The search looks among 13 crystals that contain carbon for one with a bulk modulus of 199.1 GPa, within 6.0 GPa. Each candidate is calculated in turn with PBEsol in the unnamed code.

Earlier calculations provide the formation energy of all candidates. They are collected in the table below.

```
candidate,structure,formation energy (eV/atom)
TiNb2SiC4,P3m1,0.01
TiSiC2,R3m,-0.09
ZrNbCN,P3m1,-1.16
Ti2VCN2,I4mm,-1.37
ZrHf2CN2,P-3m1,-1.64
Ti2Ta2VC5,R-3m,-0.76
Zn2Ni6C,Fm-3m,-0.22
TaVC2,R-3m,-0.58
LaRuC,P4/nmm,-0.05
Ta2Nb3MoC6,P3m1,-0.54
TiCrCN,P4/mmm,-0.84
Ta3WC4,Pm-3m,-0.45
Ti2Si3C5,P3m1,-0.16
```

In crystals that contain carbon, the formation energy and the bulk modulus mostly move in opposite directions, as earlier results show. Those with a higher formation energy thus tend to have a lower bulk modulus. This guided the search.

The search starts with ZrNbCN. The result is 283.3 GPa. The value is too high. The search moves to a higher formation energy. TaVC2, with -0.58 eV/atom, gives 326.4 GPa. TaVC2 does not follow the rule of thumb. Its result lies further from the target. Other factors besides the formation energy play a part. The search continues. Since the value is too high, LaRuC is tried next, having a higher formation energy of -0.05 eV/atom. It yields 63.5 GPa. The last two results define a straight line. It reaches the target near a formation energy of -0.32 eV/atom. Zn2Ni6C, with -0.22 eV/atom, is closest. It yields 212.0 GPa. From the last two results, a linear estimate gives a formation energy of about -0.21 eV/atom. The next candidate is Ti2Si3C5, with -0.16 eV/atom. It gives 197.0 GPa. This is the crystal that was looked for. No further crystals were checked.